The task is to find the strain along [110] under uniaxial stress at which GaCuTe2 (I-42d) has a volume per atom of 27.39 Å³, to within 0.01 Å³. The volume per atom is calculated with r2SCAN in the unnamed code. The available settings are -0.5, 0, +0.5 and +1 %, and no other values can be run.

The first run, at 0 %, gives 27.33 Å³. It is known that stretching a crystal usually gives it more volume. Since the value so far is too low, this points the search toward +1 %, and that setting gives 27.45 Å³.

From a straight line through the two latest points, the target should be near +0.50 %. At +0.5 %, the nearest possible setting, we get 27.39 Å³. This meets the target of 27.39 Å³ within the tolerance, and the search ends.